I looked for the pressure at which SiGe2SnO8 (P3) has a density of 3.644 g/cm³, within 0.040 g/cm³. The runs used MACE-MPA-0 in MACE. The calculations can only be done at 0, 5, 10 and 15 GPa, so those are the values to pick from.

I began with a run at 0 GPa. It came out at 3.059 g/cm³. The value is too low. From physics, pressure raises the density. So the next run uses 5 GPa. The result is 3.416 g/cm³. From the last two runs, a linear estimate gives roughly 8.2 GPa. So I ran 10 GPa, the nearest setting. That gave 3.654 g/cm³. This lies within the tolerance of the target. The search took three runs.

Below is each run I described, in the same order.

| pressure (GPa) | density (g/cm³) |
|---|---|
| 0 | 3.059 |
| 5 | 3.416 |
| 10 | 3.654 |